**Biaxial strain in its plane and the ionisation energy of GeSe (single layer)**

This section asks one question. What biaxial strain in its plane gives GeSe (single layer) an ionisation energy of 4.8 eV, within 0.1 eV? Runs with r2SCAN in GPAW settle it. A separate relaxation with PBEsol gave the crystal structures used here. Only the settings -1.5, 0, +1.5 and +3 % are available for runs.

At 0 %, the first run yields 4.3 eV.

The result falls short of the target. We need a second point to find the direction. At +3 % we get 4.8 eV.

This is within the tolerance, and the search ends.